Dependence of the mean nearest-neighbour distance of MgZnCd3Te5 (Cm) on biaxial strain in the (001) plane

Calculations with SevenNet-l3i5 in SevenNet are used to find the biaxial strain in the (001) plane at which the mean nearest-neighbour distance of MgZnCd3Te5 (Cm) is 2.7972 Å, within 0.0020 Å. The set of settings at which runs are possible is limited to -2, -1, 0, +1 and +2 %.

At 0 %, the first calculation yields 2.7798 Å. The current value is too low. It is known that stretching a crystal usually moves its atoms apart. The search therefore moves to +1 %, which yields 2.7883 Å.

From a linear estimate based on the last two runs, the target lies at about +2.0 %. The next run is therefore made at +2 %, the nearest available setting, and gives 2.7973 Å. The target, 2.7972 Å, is thus reached within the tolerance after three runs.